The search covers 9 crystals of three elements, looking for a minimum direct gap of 0.620 eV with a tolerance of 0.090 eV. Each candidate is calculated separately with PBEsol in GPAW 26.7.0. Earlier calculations provide the volume per atom of all candidates, as summarized below.

\begin{tabular}{lrr}
\hline
candidate & structure & volume per atom (Å³) \\
\hline
Ti2GeO6 & C2 & 16.7 \\
Ag3AsSe3 & R3c & 22.2 \\
Si5GeC6 & P3m1 & 10.7 \\
Al2InAs3 & P3m1 & 24.6 \\
Al4AsP3 & P-43m & 21.1 \\
AlCoO3 & R-3 & 8.6 \\
NaAgF2 & R-3m & 13.3 \\
LiNbS3 & R-3 & 19.0 \\
Ga2HgS4 & Ama2 & 22.6 \\
\hline
\end{tabular}

Within crystals of three elements, those with a larger volume per atom have mostly shown a smaller minimum direct gap in earlier results, and the selection follows this rule.

First, Ag3AsSe3 is calculated, giving a minimum direct gap of 0.892 eV.

This is too high, so a crystal with a larger volume per atom is next: Ga2HgS4, with 22.6 Å³. It gives 0.579 eV.

With this result the crystal sought is found, and no further candidates are examined.